The aim was to find the biaxial strain in the (0001) plane that brings the density of states near the Fermi level of Cu2Ir (CdI2 type) to 0.583 states/eV per atom, within 0.006 states/eV per atom. I calculated it with PBEsol in FLEUR MaX-R8.1. The crystal structures come from an earlier relaxation with PBE. My runs can be set up at -4.5, -3, -1.5 and 0 % and nowhere else.

My first run was at 0 %, and the result is 0.700 states/eV per atom. At the extreme setting used first, the result was too high. I therefore turned to the remaining side and ran -3 %, which gives 0.616 states/eV per atom. Drawing a straight line through the last two points puts the target at about -4.2 %. At -4.5 %, the closest available setting, the result is 0.580 states/eV per atom. That result lies close enough to the target of 0.583 states/eV per atom, and the search stops after three runs.